Among 15 crystals of space group Fmmm, we seek one whose volume per atom equals 8.69 Å³ within 0.70 Å³. The volume per atom is computed with PET-OMat-S in UPET 0.3.1, for a single candidate per run.

We already know the mean atomic mass of all candidates, as listed here.

| candidate | mean atomic mass (u) |
|---|---|
| InTlAsCl | 107.39 |
| Co7Rh | 64.43 |
| InAu3 | 176.43 |
| Mn2Fe3 | 55.48 |
| FeWB | 83.50 |
| CaBiI | 125.32 |
| FeNiB | 41.78 |
| WMo2 | 125.25 |
| MnFe4 | 55.66 |
| Ti4Si3Ge | 43.54 |
| La3Ru8B6 | 75.89 |
| TaW2Si6 | 79.68 |
| Al | 26.98 |
| ZrMoSi | 71.75 |
| Hf2Nb3 | 127.14 |

Earlier results for crystals of space group Fmmm show that those with a higher mean atomic mass mostly have a larger volume per atom. This guides the choice of the next candidate. We start with MnFe4 and obtain a volume per atom of 11.28 Å³. The result is above the target. We therefore choose a candidate with a lower mean atomic mass, namely FeNiB (41.78 u), and obtain 8.80 Å³. This crystal is therefore the one we were looking for, and the search ends after two runs.